Search among films that contain tin by surface energy

Calculations with WC in SIESTA, done for one candidate at a time, are used to find which of 13 films that contain tin has a surface energy of 0.526 J/m², within 0.040 J/m².

The table below lists the mean nearest-neighbour distance of each candidate, taken from earlier calculations.

\begin{tabular}{lrrr}
\hline
candidate & crystal structure & film & mean nearest-neighbour distance (Å) \\
\hline
GeSnO4(100) & Cmmm & 9.7 Å & 1.933 \\
Cu3Sn(100) & Pmmn & 8.5 Å & 2.608 \\
GeSnTe2(110) & P4/mmm & 9.2 Å & 2.975 \\
SnO2(001) & rutile & 8.0 Å & 2.036 \\
Ba2SnO4(001) & I4/mmm & 6.7 Å & 2.294 \\
Sn2SbCl(11-20) & R-3m & 6.7 Å & 2.948 \\
SnPbSeS(11-20) & R3m & 6.3 Å & 2.680 \\
SnSiO4(010) & Cmmm & 12.9 Å & 1.861 \\
Sn2Sb2Se5(010) & Cm & 8.9 Å & 2.779 \\
CuAuSn2(10-10) & P-3m1 & 7.3 Å & 2.649 \\
CuSn4(110) & Ccce & 11.1 Å & 2.684 \\
ZnSnF6(10-10) & R-3 & 7.6 Å & 1.956 \\
CdSn2Te3(10-10) & P-3m1 & 11.6 Å & 2.961 \\
\hline
\end{tabular}

Among films that contain tin, a larger mean nearest-neighbour distance has mostly gone with a lower surface energy in earlier results, and the search uses this as a guide.

The search begins with ZnSnF6(10-10), which gives 0.766 J/m². For SnO2(001), chosen for its larger mean nearest-neighbour distance of 2.036 Å after a result that was too high, the calculation gives 2.042 J/m². The result for SnO2(001) moved away from the target, against the rule of thumb, so the mean nearest-neighbour distance is not all that counts. The search continues. Since the result is too high, the next candidate has a larger mean nearest-neighbour distance. GeSnTe2(110), with 2.975 Å, gives 0.323 J/m². From a linear estimate through the last two results, the target lies near a mean nearest-neighbour distance of 2.864 Å. The closest remaining candidate is Sn2SbCl(11-20), at 2.948 Å, which gives 0.545 J/m². This is the crystal that was looked for, and the search ends here.